A target substitution energy among phosphorus-doped crystals

Task: among 8 phosphorus-doped crystals, find one whose substitution energy is 1.276 eV, within 0.060 eV. The substitution energy comes from PET-MAD-S 1.6 calculations in UPET, done one at a time.

Earlier calculations give the change in volume per atom for each candidate, as listed below.

```
candidate,crystal structure,defect,change in volume (%)
Mn2B,I4/mcm,"P-doped, cell of 24 atoms",2.3
Si2Ge7Sn,R3m,"P-doped, cell of 30 atoms",-0.2
MoSiC2,P3m1,"P-doped, cell of 48 atoms",1.8
HfTa4C5,C2/m,"P-doped, cell of 30 atoms",3.1
Si2GeC,Pmm2,"P-doped, cell of 32 atoms",-0.3
SiGe3Sn2,P3m1,"P-doped, cell of 24 atoms",-0.6
PdS,NiAs type,"P-doped, +2% biaxial strain in the (0001) plane, cell of 36 atoms",0.0
V2CN,P4/mmm,"P-doped, cell of 32 atoms",3.7
```

Previous results for phosphorus-doped crystals suggest a link: a larger change in volume per atom mostly comes with a higher substitution energy. The choice of candidates follows this.

The first candidate is P-doped Si2GeC. Its substitution energy comes out as 0.631 eV. The value lies below the target, so the next candidate needs a larger change in volume per atom. P-doped Mn2B, with 2.3 %, gives 0.520 eV. Contrary to the rule of thumb, P-doped Mn2B takes the value away from the target. So the change in volume per atom does not settle everything. The search proceeds. Since the value is too low, P-doped V2CN is chosen next for its larger change in volume per atom, 3.7 %. It gives 1.397 eV. A straight line through the last two results puts the target at a change in volume per atom of about 3.5 %. Of the remaining candidates, P-doped HfTa4C5 comes nearest, with 3.1 %, and gives 1.317 eV. That settles it: this is the crystal that was looked for.